Calculations with r2SCAN in VASP determine the pressure at which the band gap of Ag2CO3 (C2/m) comes to 0.68 eV, within 0.01 eV. The accessible settings are limited to 0, 2.5, 5 and 7.5 GPa.

A first run at 0 GPa yields 0.74 eV. The first run used an extreme setting and gave a value that is too high, which leaves settings on one side only. The next is 5 GPa, giving 0.64 eV. By a straight line through the last two results, the target lies at about 3.0 GPa. Run at the nearest setting, 2.5 GPa: 0.68 eV. This meets the target within the tolerance, and no further runs are needed.